# Selecting from crystals with the rock-salt structure on the basis of Debye temperature

One at a time, 13 crystals with the rock-salt structure are calculated with PBEsol in VASP 6.6.1 until one shows a Debye temperature of 169.17 K, within 20.00 K.

Earlier calculations provide the mean nearest-neighbour distance for every candidate, as collected in the following table.

```
candidate,mean nearest-neighbour distance (Å)
TaGe,2.5996
AlP,2.5178
HgSe,2.8406
CuBr,2.6327
RbH,2.9636
NaI,3.1962
TlBr,3.2795
EuO,2.4811
ZrB,2.4321
ZnSe,2.6383
ZrN,2.2772
LiF,2.0015
CdSe,2.8178
```

For crystals with the rock-salt structure, earlier results indicate that the Debye temperature is mostly lower where the mean nearest-neighbour distance is larger. The search uses this as a guide.

1. To begin with, EuO is calculated and yields 374.54 K.
2. That is too high, so a crystal with a larger mean nearest-neighbour distance comes next: HgSe, whose mean nearest-neighbour distance is 2.8406 Å. It gives 175.30 K.

So HgSe, with 175.30 K, is the crystal sought, found after two runs.